## Substitution energy of bismuth-doped crystals: screening for a target value

Target: substitution energy of 1.08 eV, within 0.20 eV, among 14 bismuth-doped crystals. Method HSE06, program unnamed, one candidate per run.

Earlier calculations give the distance to the site's neighbours of all candidates. They are collected in the following table.

```
candidate    crystal structure                      defect  mean distance to neighbours (Å)
Zn2Sn2Sb3As                 C2  Bi-doped, cell of 32 atoms                           2.8197
IrSn2                 fluorite  Bi-doped, cell of 24 atoms                           2.8047
MgGeN2                  Pna2_1  Bi-doped, cell of 32 atoms                           2.1841
MoN                    WC type  Bi-doped, cell of 36 atoms                           2.4031
GeO2                    P3_121  Bi-doped, cell of 27 atoms                           2.0827
HfTi4N4                   I4/m  Bi-doped, cell of 36 atoms                           2.4263
LaNiAuSn2                 Cmme  Bi-doped, cell of 30 atoms                           2.8416
Mg2Pd3Si                  R-3m  Bi-doped, cell of 24 atoms                           2.6954
In2Ge2O7                  C2/m  Bi-doped, cell of 33 atoms                           2.0655
CaCuO2                  P4/mmm  Bi-doped, cell of 32 atoms                           2.4898
Mo3Sn                    Pm-3n  Bi-doped, cell of 32 atoms                           2.8650
Cu2HgSiTe4               I-42m  Bi-doped, cell of 32 atoms                           2.7085
Ga2TeS2                 I4_1md  Bi-doped, cell of 40 atoms                           2.7121
Ti                      P6/mmm  Bi-doped, cell of 36 atoms                           2.9326
```

Among bismuth-doped crystals, earlier results indicate that a larger distance to the site's neighbours mostly goes with a lower substitution energy. The choice of candidates was guided by this.

The first candidate is Bi-doped Ti. Its substitution energy comes out as 0.29 eV. Below target, hence a candidate with a smaller distance to the site's neighbours: Bi-doped LaNiAuSn2 (distance to the site's neighbours 2.8416 Å) gives 0.34 eV. Since the result is too low, Bi-doped Cu2HgSiTe4 follows, its distance to the site's neighbours being smaller at 2.7085 Å. It gives 1.44 eV. The target corresponds, by a straight line through the two latest results, to a distance to the site's neighbours of about 2.7521 Å. Bi-doped Ga2TeS2 is closest at 2.7121 Å. It gives 1.31 eV. The value exceeds the target. A larger distance to the site's neighbours is chosen, that of Bi-doped IrSn2 (2.8047 Å), giving 0.64 eV. No untried candidate lies between 2.7121 Å and 2.8047 Å in distance to the site's neighbours, which is the range indicated for the wanted crystal by the results and the search rule. The search was therefore stopped after five runs. Closest value recorded: 1.31 eV, for Bi-doped Ga2TeS2.